Which of 8 crystals of space group C2/m reaches a mean nearest-neighbour distance of 3.04 Å, within 0.03 Å? To answer this, the mean nearest-neighbour distance is computed with PET-OMat-S in UPET for one candidate at a time. The table below gives the mean atomic mass of each candidate, which is available before the search begins.

\begin{tabular}{lr}
\hline
candidate & mean atomic mass (u) \\
\hline
W3Mo2Si10 & 68 \\
Ge3Sn2S5 & 62 \\
NaVO2 & 26 \\
Ca3V2O8 & 27 \\
Sn2Pb3Se5 & 125 \\
Ca4SbPI2 & 71 \\
Zr5HfN6 & 60 \\
Ni2AsP & 56 \\
\hline
\end{tabular}

The choice is guided by earlier results for crystals of space group C2/m, where the mean nearest-neighbour distance is mostly larger when the mean atomic mass is higher.

The first candidate is W3Mo2Si10, whose mean nearest-neighbour distance comes out as 2.61 Å. Since the result lies below the target, a crystal with a higher mean atomic mass is taken next: Sn2Pb3Se5, at 125 u, which gives 3.05 Å. The result matches the target of 3.04 Å within the tolerance, so the search stops with this crystal.